We look for the biaxial strain in the (0001) plane at which the band gap of MgSiN2 (R3m) reaches 0.99 eV, within 0.03 eV, using PBE in SIESTA. Any run has to use one of -1.5, 0, +1.5 and +3 %.

At 0 %, the first result is 1.33 eV.

This lies above the target. A second run at +3 % sets the direction and gives 0.99 eV.

The target of 0.99 eV is thus met within the tolerance after two runs.